A worked search: defect formation energy across mercury vacancies in crystals that contain sulfur

Among 11 mercury vacancies in crystals that contain sulfur, we look for a defect formation energy of 2.022 eV. Anything within 0.060 eV will do. The defect formation energy comes from PBEsol calculations in VASP 6.6.1, done for one candidate after another. Earlier calculations give the maximum shift of a host atom of each candidate. They are listed below.

\begin{tabular}{lrrr}
\hline
candidate & crystal structure & defect & max. shift of a host atom (Å) \\
\hline
Hg2TeS & P6\_3mc & Hg vacancy (next to 1 S and 3 Te), cell of 31 atoms & 0.379 \\
Mg3HgSeS3 & Pm & Hg vacancy, cell of 31 atoms & 0.856 \\
Hg6Te3Se2S & P3m1 & Hg vacancy (site 6 of 6), cell of 35 atoms & 0.351 \\
Zn3Hg2Se3S2 & R3m & Hg vacancy (next to 3 S and 1 Se), cell of 29 atoms & 0.242 \\
ZnHgS2 & P3m1 & Hg vacancy, cell of 35 atoms & 0.331 \\
Zn4Hg2SeS5 & R3m & Hg vacancy (next to 3 S and 1 Se), cell of 35 atoms & 0.329 \\
Mg3Zn3CdHg5S12 & P31m & Hg vacancy (site 2 of 3), cell of 23 atoms & 0.256 \\
ZnHgSeS & R3m & Hg vacancy, cell of 27 atoms & 0.470 \\
Hg2SeS & P3m1 & Hg vacancy (next to 3 S and 1 Se), cell of 35 atoms & 0.269 \\
CdHgS2 & P3m1 & Hg vacancy (site 2 of 3), cell of 35 atoms & 0.194 \\
MgHgS2 & R3m & Hg vacancy, cell of 27 atoms & 0.227 \\
\hline
\end{tabular}

For mercury vacancies in crystals that contain sulfur, past results show a trend. When the maximum shift of a host atom is larger, the defect formation energy is mostly lower. We let this guide the search.

The first candidate is the Hg vacancy in CdHgS2. Its defect formation energy comes out at 2.593 eV. Since the value exceeds the target, the next candidate should have a larger maximum shift of a host atom. This is the Hg vacancy in Hg2TeS, at 0.379 Å, which yields 1.013 eV. A linear estimate gives a maximum shift of a host atom of about 0.261 Å. We choose the Hg vacancy in Mg3Zn3CdHg5S12, whose maximum shift of a host atom of 0.256 Å is the closest remaining. The calculation gives 2.721 eV. Fit a straight line to the last two points. The target falls at a maximum shift of a host atom of roughly 0.306 Å. We pick the Hg vacancy in Zn4Hg2SeS5 (0.329 Å), the nearest one left. We get 2.057 eV. This crystal is the one we were looking for.